For Nb4VN5 (I4/mmm), the biaxial strain in the (100) plane is sought at which its maximum atomic spin moment comes to 1.034 μB, within 0.010 μB, by means of PBEsol calculations performed with the unnamed plane-wave code. Calculations are available only at 0, +1, +2 and +3 %, so the answer can be given only in terms of these settings.

Starting at 0 %, the first run returns 0.803 μB. With the first run at one end of the range producing a value that was too low, only settings lying on one side were left to examine. Of these, +1 % came next, and the result was 0.883 μB. Drawing a straight line through the two most recent runs places the target at roughly +2.9 %, so the next run is made at the nearest available setting, +3 %, and gives 1.031 μB. Since this agrees with the target of 1.034 μB within the tolerance, no further runs are needed.